Which biaxial strain in the (100) plane gives MgHfTiO5 (Amm2) a mean nearest-neighbour distance of 1.9428 Å, within 0.0020 Å? Calculations with PBEsol, carried out in the unnamed code, settle this. Runs can be carried out at -3, -2, -1 and 0 %, and at no other setting.

The first setting tried is −2 %. It gives 1.9301 Å. So far the value is too low. The relevant fact is that stretching a crystal usually moves its atoms apart. Accordingly, −1 % is tried next. Its result is 1.9420 Å. This meets the target of 1.9428 Å within the tolerance. Two runs were needed in total.